Our goal is a crystal with a maximum zone-centre phonon frequency without LO shift of 264.1 cm⁻¹, allowing 10.0 cm⁻¹ either way. There are 14 crystals that contain cobalt to choose from, and each calculation, done with MACE-MPA-0 in MACE, covers one of them.

The table below lists the mean nearest-neighbour distance of each candidate, known from earlier calculations.

| candidate | structure | mean nearest-neighbour distance (Å) |
|---|---|---|
| Co8RhRu | P3m1 | 2.50 |
| Fe2CoNi | Pmmm | 2.52 |
| CoAgAs4 | R-3m | 2.53 |
| CoNiB2 | P2_1/m | 1.95 |
| CoNiRu2 | P-6m2 | 2.56 |
| Al2GaCo2 | P3m1 | 2.43 |
| Al2CoPt | P3m1 | 2.51 |
| KGdCo2O6 | P4/mmm | 2.05 |
| Co10NiCu | P3m1 | 2.47 |
| CoNiSiGe | P2_1 | 2.37 |
| MgCoPI | Pmm2 | 2.36 |
| CoRh | WC type | 2.60 |
| Al2Co3Cu3 | Fmmm | 2.51 |
| Mg2Co3Pd3C2 | P-4m2 | 2.11 |

To choose the next candidate, we use a trend from earlier results for crystals that contain cobalt: where the mean nearest-neighbour distance is larger, the maximum zone-centre phonon frequency without LO shift is mostly lower.

Starting with Co8RhRu, we get 249.8 cm⁻¹. Being below the target, the result points to a smaller mean nearest-neighbour distance. For Co10NiCu (mean nearest-neighbour distance 2.47 Å), the calculation gave 259.9 cm⁻¹. So this crystal is the one we were looking for.